## Screening films that contain iron for a target net spin moment per atom

The aim of this numerical experiment is to find, among 12 films that contain iron, one whose net spin moment per atom is 1.174 μB within 0.080 μB. The net spin moment per atom is calculated with LDA in CP2K 2026.2, one candidate at a time. All calculations start from crystal structures that had been relaxed beforehand with PBEsol. Values of the density of states near the Fermi level from earlier calculations are available for all candidates and are listed below.

| candidate | crystal structure | film | DOS within 0.2 eV of the Fermi level (states/eV per atom) |
|---|---|---|---|
| Fe4B3(001) | C2/c | 3.7 Å | 0.821 |
| MnFe2Co(110) | P4mm | 3.9 Å | 1.084 |
| FeNi3(111) | Cu3Au type | 4.0 Å | 1.220 |
| Fe3Ge2(11-20) | P-6m2 | 3.9 Å | 1.059 |
| Fe5Ge3Sn2(10-10) | – | 7 Å, Sn at the surface | 0.829 |
| Fe3Co(010) | Immm | 5.9 Å | 0.865 |
| MgFe2O3(001) | I4/mmm | 6.4 Å | 0.823 |
| FeB4(010) | Pnnm | 7.9 Å | 0.336 |
| Fe3Ge(111) | Cu3Au type | 8.3 Å | 0.716 |
| Mn2Fe3(100) | C2/m | 5.7 Å | 1.446 |
| FeSn(10-10) | P6/mmm | 7.5 Å | 0.921 |
| Fe2MoB4(001) | Immm | 6.3 Å | 0.571 |

Since earlier results for films that contain iron show a larger net spin moment per atom mostly accompanying a higher density of states near the Fermi level, this relation serves as a guide in the search.

For Fe3Ge2(11-20), with which the search opens, the result is 1.322 μB.

To bring the value down toward the target, a crystal with a lower density of states near the Fermi level is chosen next: FeSn(10-10), at 0.921 states/eV per atom, which gives 1.113 μB.

With this value inside the tolerance, the crystal sought has been found, and the search ends after two runs.